The task is to find, among 12 crystals of space group Cmcm, a crystal whose formation energy is -0.55 eV/atom to within 0.06 eV/atom. Each candidate is calculated in turn with PBEsol, using Quantum ESPRESSO.

Before starting, we gather the volume per atom of each candidate from earlier calculations in the following table.

\begin{tabular}{lr}
\hline
candidate & volume per atom (Å³) \\
\hline
YSc3GaN5 & 11.573 \\
CsAg2Cl3 & 29.587 \\
CsCuSe2 & 37.801 \\
NaBBr4 & 30.069 \\
ZrPt & 18.637 \\
TaInO4 & 14.702 \\
CaRhO3 & 10.961 \\
InSb & 26.965 \\
MgGeO3 & 9.193 \\
Li2La2Si3 & 20.293 \\
YGe & 22.000 \\
LiVMnO4 & 10.934 \\
\hline
\end{tabular}

We can guide the search with a trend seen in earlier results for crystals of space group Cmcm: where the volume per atom is larger, the formation energy is mostly higher as well.

1. As a first candidate we take TaInO4, which gives -2.25 eV/atom.
2. The result lies below the target. Following the rule of thumb, we pick a crystal whose volume per atom is larger, namely CsCuSe2 (37.801 Å³), and obtain -0.54 eV/atom.

That makes this crystal the one sought, and no further candidates need to be checked.